Cu2B2SeS3 (C2): biaxial strain in the (001) plane required for a specified maximum zone-centre phonon frequency without LO shift

For Cu2B2SeS3 (C2), the biaxial strain in the (001) plane is varied until the maximum zone-centre phonon frequency without LO shift reaches 625 cm⁻¹ within 3 cm⁻¹. All runs use PBEsol in the unnamed plane-wave code. The workflow accepts -2, -1, 0, +1 and +2 % as settings and no others.

A first calculation at 0 % gives 649 cm⁻¹. The value is above the target, and the direction is not yet known. A second run is made at +1 %, giving 636 cm⁻¹. Drawing a straight line through the last two results puts the target near +1.8 %. The next run uses +2 % and gives 623 cm⁻¹. This value is close enough to the target, and the search stops here.